For HfWO5 (Pmn2_1), the biaxial strain in the (010) plane is sought at which the mean nearest-neighbour distance equals 1.9145 Å within 0.0010 Å. The search uses PBE as implemented in VASP. Only the settings -2, -1, 0, +1 and +2 % are available for these runs.

The search begins at 0 %, where the value is 1.9031 Å.

The value so far is too low. Since stretching a crystal usually moves its atoms apart, the next setting lies on the side this indicates, and +2 % gives 1.9148 Å. The target is reached to within tolerance, and the search ends.